### Finding the share of Ga replaced by Si that gives CaGa4 (C2/m) a chosen density

Here the density of CaGa4 (C2/m) should come out at 4.462 g/cm³, within 0.100 g/cm³. The unknown is the share of Ga replaced by Si. We search for it with PBE runs in VASP. We can only run the calculations at 0, 25, 50, 75 and 100 %.

A first calculation at 0 % gives 5.112 g/cm³. Starting at an extreme setting gave a value that was too high. Only one direction is now open. The next run uses 50 % and returns 3.902 g/cm³. From the last two runs, a linear estimate gives roughly 27 %. The closest setting we can use is 25 %. There the value is 4.512 g/cm³. That lies within the tolerance. The search is complete after three runs.